### Choosing the pressure for a target minimum direct gap in Cd2Ag4GeSnS8 (Pm)

Our goal here: a minimum direct gap of 1.742 eV for Cd2Ag4GeSnS8 (Pm), within 0.006 eV, by choosing the right pressure. All runs are done with HSE06 in VASP. We did not relax the structures with the same method. They had already been relaxed with r2SCAN. You can pick from 0, 1.5, 3 and 4.5 GPa, and no other settings are possible for the runs.

The first run, at 0 GPa, gives 1.613 eV. The first run, at the outermost setting, gave a value that is too low. With that, the search can only move in one direction. Next comes 1.5 GPa, with a result of 1.655 eV.

The linear estimate from the last two runs is about 4.6 GPa. At 4.5 GPa, the nearest available setting, we get 1.742 eV. That falls within the tolerance, so the search is finished.